### Selecting a crystal from films that contain aluminium by its ionisation energy

Goal: one of 11 films that contain aluminium with an ionisation energy of 5.69 eV, within 0.06 eV. Candidates are calculated singly with vdW-DF-cx in SIESTA. The geometries come from a prior relaxation carried out with PBE.

Earlier calculations provide the band gap for all candidates, as follows.

```
candidate        crystal structure                     film  band gap (eV)
Al4SiC2(11-20)                R-3m                    3.6 Å           0.70
Sc2Al3N5(11-20)                  –   8 Å, Sc at the surface           2.30
AlN(11-20)                wurtzite                    7.8 Å           2.75
Al3Ga2N5(11-20)                  –   8 Å, Ga at the surface           2.36
AlGa2SbAs2(100)              I-4m2                    8.4 Å           0.87
Al2O3(110)                    C2/m                   11.4 Å           3.18
TaAlN2O(010)                    Cc                    6.1 Å           1.34
Al4InSb5(100)                 Imm2                    4.5 Å           1.46
AlBN2(11-20)                  P3m1                    4.3 Å           1.53
Al3In2N5(11-20)                  –   8 Å, In at the surface           0.96
Ga3AlN4(10-10)                   –  11 Å, Al at the surface           1.62
```

Earlier results for films that contain aluminium show that those with a larger band gap mostly have a higher ionisation energy. I use this to choose the next candidate.

1. The first candidate is Ga3AlN4(10-10), with an ionisation energy of 5.44 eV.
2. Too low, so I move to a larger band gap and pick Sc2Al3N5(11-20) (2.30 eV). The result is 3.49 eV.
3. The result for Sc2Al3N5(11-20) moved away from the target, against the rule of thumb, so the band gap is not all that counts. I continue the search. To bring the value up, we move to Al2O3(110), whose band gap of 3.18 eV is larger. Its result is 6.58 eV.
4. Linear estimate from the last two runs: a band gap of about 2.93 eV. Of those left, AlN(11-20) (2.75 eV) is nearest and gives 5.71 eV.

With this crystal the search is complete after four runs.